### Which of the crystals of space group P-62m that contain silicon has the wanted density of states near the Fermi level

Let's find which of 8 crystals of space group P-62m that contain silicon reaches a density of states near the Fermi level of 0.226 states/eV per atom, within 0.030 states/eV per atom. The density of states near the Fermi level of each candidate comes from rev-vdW-DF2 in CP2K, one at a time. The table below lists the mean nearest-neighbour distance for every candidate, taken from earlier calculations.

| candidate | mean nearest-neighbour distance (Å) |
|---|---|
| ZrTiSi | 2.668 |
| HfTiSi | 2.648 |
| YAgSi | 2.782 |
| TiTaSi | 2.574 |
| ScAgSi | 2.674 |
| TiNbSi | 2.582 |
| Pd2Si | 2.485 |
| LuAgSi | 2.732 |

So for crystals of space group P-62m that contain silicon, the earlier results suggest a rule: when the mean nearest-neighbour distance is larger, the density of states near the Fermi level is mostly lower. We use that to pick candidates.

First we calculate YAgSi. The result is 0.156 states/eV per atom.

The result is below the target, so we pick a crystal with a smaller mean nearest-neighbour distance, namely LuAgSi at 2.732 Å, and get 0.147 states/eV per atom.

Against what the rule of thumb suggests, LuAgSi takes us further from the target, which shows the mean nearest-neighbour distance isn't the whole story. Since that's too low, we look for a smaller mean nearest-neighbour distance. For ScAgSi the mean nearest-neighbour distance is 2.674 Å, and the result is 0.202 states/eV per atom.

That meets the target of 0.226 states/eV per atom within the tolerance, so this crystal is the answer. The search took three runs.